Determination of the share of As replaced by P at which GaAlAs2 (Cm) attains a specified band gap

The share of As replaced by P at which the band gap of GaAlAs2 (Cm) reaches 2.75 eV, within 0.02 eV, is sought. It is determined by calculations with PBE0@PBE in GPAW. The geometries used here had been relaxed with PBEsol. No settings other than 0, 16.7, 66.7, 83.3 and 100 % are available for runs.

Starting at 16.7 %, the calculation yields 2.68 eV. Too low a value is obtained, and with one run alone the direction cannot be judged. A second run at 0 % gives 2.45 eV. Since the last step increased the distance to the target, the search is turned to 66.7 %, where 2.74 eV is obtained. The tolerance is met, and no further runs are needed. In all, three runs were made.